Which of 9 crystals that contain calcium has an effective electron mass of 0.963 mₑ, within 0.030 mₑ? We calculate the effective electron mass candidate by candidate with LDA in GPAW 26.7.0. The structures come from a prior relaxation with r2SCAN. Earlier calculations give the band gap for every candidate, as the following table shows.

\begin{tabular}{lrr}
\hline
candidate & structure & band gap (eV) \\
\hline
Ca2LiMg2B3N6 & Fmmm & 1.9 \\
CaCO3 & R-3c & 4.9 \\
Ca3SeS2 & P-6m2 & 1.8 \\
Ca3LiMgB3N6 & R-3m & 2.0 \\
CaHgSO & P6\_3mc & 0.7 \\
CaAlInTe2S2 & C2 & 2.1 \\
Ca2TiSiO6 & Fm-3m & 2.4 \\
CaCdBi4O12 & Pm & 0.3 \\
CaY4CdSe8 & F-43m & 1.1 \\
\hline
\end{tabular}

Earlier results for crystals that contain calcium show that those with a larger band gap mostly have a larger effective electron mass. This guides the choice of the next candidate.

The first candidate is Ca3SeS2, and its effective electron mass comes out as 0.593 mₑ. The result lies below the target. We move to a larger band gap and choose Ca2TiSiO6 (2.4 eV), which yields 0.958 mₑ. This crystal matches the target of 0.963 mₑ, and the search stops after two runs.